## Searching among crystals that contain tin for a given effective electron mass

Among 10 crystals that contain tin, one is sought whose effective electron mass equals 0.14 mₑ to within 0.02 mₑ. Candidates are calculated one by one with SCAN in VASP 6.6.1.

The band gap of each candidate is known from earlier calculations and is listed below.

```
candidate     structure  band gap (eV)
HfSi2SnO8          Cmmm           3.62
HfGeSn4N8            Pm           0.87
TiGeSn2Se4S4         C2           1.29
BaSrHfSnO6        F-43m           4.83
ZnCdSn2O6            Cm           1.41
SnO2           I4_1/amd           2.24
Si5Sn             I-4m2           0.47
Si2GeSnO8          Cmmm           3.28
K2SnCl6          P2_1/c           3.39
GeSn2N4          P2_1/m           0.85
```

Previous results for crystals that contain tin relate the two properties. Those with a larger band gap mostly have a larger effective electron mass, and this directs the choice.

The calculation for SnO2, the first candidate, yields 0.24 mₑ. The value lies above the target. Next comes ZnCdSn2O6, which has a smaller band gap, namely 1.41 eV, and gives 0.21 mₑ. Since the value is too high, the search moves to a smaller band gap. GeSn2N4, with 0.85 eV, gives 0.14 mₑ. The target was 0.14 mₑ. This crystal meets it within the tolerance, so the search stops here.